Using PBE in the unnamed code, we search for the pressure at which the mean nearest-neighbour distance of GaSn3 (Fm-3m) equals 3.203 Å to within 0.006 Å. The only settings at which we can run the calculation are 0, 1.5, 3 and 6 GPa.

We begin at 0 GPa, where the calculation yields 3.241 Å. To correct a value that is too high, we use the fact that pressure usually brings the atoms closer together. It points to 3 GPa as the next setting, for which we find 3.178 Å.

A linear estimate from the last two runs places the target near 1.8 GPa. The nearest setting we can use is 1.5 GPa, and there the calculation gives 3.207 Å. The result therefore lies close enough to the target of 3.203 Å, and we stop after three runs.